## Search over biaxial strain in the (0001) plane for a target density in MoTeSe (P-6m2)

The question is at which biaxial strain in the (0001) plane the density of MoTeSe (P-6m2) reaches 7.913 g/cm³, within 0.020 g/cm³. Calculations with LDA in SIESTA answer it. Runs are available only at -3, -2, -1 and 0 %.

The first run, at 0 %, gives 7.675 g/cm³.

The last result was too low. The next setting was chosen on the side indicated by a known effect. That effect is that stretching a crystal usually lowers its density. With -1 %, the value is 7.791 g/cm³.

A straight line through the last two results meets the target near -2.1 %. The run at -2 % gives 7.909 g/cm³.

The search finished after three runs. The last result is within the tolerance.